Screening crystals of space group P3m1 for a given elastic constant C12

The task is to find, among 14 crystals of space group P3m1, a crystal whose elastic constant C12 is 23 GPa within 3 GPa. Calculations with PET-OMat-S in UPET treat one candidate after another. Earlier calculations give the volume per atom of each candidate:

| candidate | volume per atom (Å³) |
|---|---|
| Al2Ga3In3Sb8 | 32.512 |
| Al6CoNiCu2 | 14.241 |
| TiInAs2 | 27.106 |
| Si2Sn | 25.241 |
| HfCrN2 | 12.758 |
| AlBP2 | 16.144 |
| Cd6TeS5 | 27.701 |
| SiSn2 | 30.816 |
| Si5Ge5Pb2 | 25.058 |
| FeNiMo | 12.897 |
| SrGeP2 | 29.013 |
| Mg2ZnTe2S | 29.279 |
| ZnPbS2 | 27.062 |
| HgPbTeS | 35.852 |

The choice of candidate follows a pattern seen earlier for crystals of space group P3m1. Where the volume per atom is larger, the elastic constant C12 is mostly lower. For Al6CoNiCu2, calculated first, the result is 80 GPa. Too high. The next candidate should have a larger volume per atom, so we take Si5Ge5Pb2 (25.058 Å³). Its result is 30 GPa. A straight line through the last two results puts the target at a volume per atom of about 26.572 Å³. Of the remaining candidates, ZnPbS2 comes nearest, with 27.062 Å³, and it gives 27 GPa. The last two results, joined by a straight line, reach the target at a volume per atom of about 29.734 Å³. Next comes Mg2ZnTe2S, the closest left at 29.279 Å³, which gives 30 GPa. The calculation for Mg2ZnTe2S moved away from the target. The volume per atom is therefore not the only guide, but the search goes on. To lower the result, we choose SiSn2, whose volume per atom of 30.816 Å³ is larger. The calculation gives 26 GPa. Its value matches the target of 23 GPa within the tolerance, so this is the crystal the search looked for.